Finding the strain along [001] under uniaxial stress at which SiO2 (rutile) reaches a given mean nearest-neighbour distance

Search for the strain along [001] under uniaxial stress that brings the mean nearest-neighbour distance of SiO2 (rutile) to 1.768 Å, within 0.001 Å, using PBEsol calculations in VASP. Only -3, -2, -1 and 0 % can be run, and nothing else is available.

Run 1, at -2 %, gives 1.751 Å. The result is too low, and stretching a crystal usually moves its atoms apart. Moved to -1 % accordingly, which gives 1.759 Å. Drawing a straight line through the last two points puts the target near +0.1 %. The closest setting on offer is 0 %. Result: 1.768 Å. That meets the target of 1.768 Å within tolerance. No further runs needed.